For TaAlO4 (C2/c), which biaxial strain in the (001) plane gives a band gap of 5.341 eV within 0.020 eV? Calculations with HSE06@PBE in GPAW 26.7.0 decide. Structural relaxation was done separately, with PBEsol. Restriction: the setting is limited to 0, +0.75, +1.5 and +2.25 %.

The first run is at 0 % and gives 5.248 eV. The starting setting was at one end of the range, and it fell short. Hence only settings on the opposite side are left, and +1.5 % is tried next, giving 5.376 eV. The linear estimate is about +1.09 %, and the nearest setting available is +0.75 %. It gives 5.301 eV. Search ended without a match. Adjacent settings +0.75 % and +1.5 % bracket 5.341 eV, yet neither is within the tolerance. The nearer result is that of +1.5 %, 5.376 eV. By linear interpolation, the target would be reached at about +1.15 %.